## Matching the ionisation energy to a target across films that contain gallium

Task: among 12 films that contain gallium, find one with an ionisation energy of 5.43 eV ± 0.08 eV. Each candidate is calculated separately with PBEsol in VASP 6.6.1. For every candidate, the band gap is already available from previous calculations and is listed below.

```json
[
  {"candidate": "AlGaPN(010)", "crystal structure": "Cm", "film": "8.7 Å", "band gap (eV)": 0.8},
  {"candidate": "Ga2SbAs(10-10)", "crystal structure": "–", "film": "8 Å, As at the surface", "band gap (eV)": 0.7},
  {"candidate": "ScGaHgO4(11-20)", "crystal structure": "R3m", "film": "5.0 Å", "band gap (eV)": 2.4},
  {"candidate": "AlGaIn2N4(11-20)", "crystal structure": "R3m", "film": "6.7 Å", "band gap (eV)": 0.9},
  {"candidate": "Ga3In2As5(010)", "crystal structure": "Cm", "film": "6.2 Å", "band gap (eV)": 0.2},
  {"candidate": "Ga3Sb2P(11-20)", "crystal structure": "P3m1", "film": "4.2 Å", "band gap (eV)": 1.2},
  {"candidate": "AlGaS3(001)", "crystal structure": "C2/m", "film": "20.3 Å", "band gap (eV)": 1.2},
  {"candidate": "AlGa2As3(010)", "crystal structure": "Cm", "film": "18.1 Å", "band gap (eV)": 0.8},
  {"candidate": "Al3Ga2InN6(010)", "crystal structure": "Cm", "film": "4.8 Å", "band gap (eV)": 1.5},
  {"candidate": "GaNO4(100)", "crystal structure": "I-4", "film": "6.8 Å", "band gap (eV)": 2.5},
  {"candidate": "Ga5As2P3(100)", "crystal structure": "C2", "film": "13.1 Å", "band gap (eV)": 0.9},
  {"candidate": "Sc2GaN3(010)", "crystal structure": "Immm", "film": "6.7 Å", "band gap (eV)": 0.9}
]
```

The band gap serves as a guide here, since earlier results for films that contain gallium show that a larger band gap mostly comes with a higher ionisation energy.

First run: AlGaS3(001), giving 6.52 eV. The result is above the target. We move to a smaller band gap and take Ga3In2As5(010) (0.2 eV), which gives 4.97 eV. Linear estimate: band gap ≈ 0.5 eV. Closest remaining candidate: Ga2SbAs(10-10), at 0.7 eV. Result: 5.11 eV. The value falls short of the target, so the next candidate has a larger band gap. AlGaIn2N4(11-20), at 0.9 eV, gives 5.40 eV. The crystal fits the target 5.43 eV. The search is finished.